Suppose we need the lattice parameter c of ZrNbSi2 (Pmmm) to be 4.483 Å, within 0.009 Å. Calculations with PET-OMAD-S in UPET 0.3.1 tell us which pressure achieves this. Calculations are available only at the following settings: 0, 2.5, 5, 7.5 and 10 GPa.

We begin at 5 GPa and obtain 4.584 Å. With the result too high, we can rely on a simple physical fact: pressure usually shortens the lattice parameters. The setting that this suggests next is 7.5 GPa, and it gives 4.533 Å. The last two runs, joined by a straight line, suggest about 10.0 GPa. We therefore try 10 GPa, the nearest available setting, which gives 4.486 Å. Since this agrees with 4.483 Å within the tolerance, the search is complete after three runs.

Each run mentioned above appears in the table that follows, listed in the sequence in which it was made.

| pressure (GPa) | c (Å) |
|---|---|
| 5 | 4.584 |
| 7.5 | 4.533 |
| 10 | 4.486 |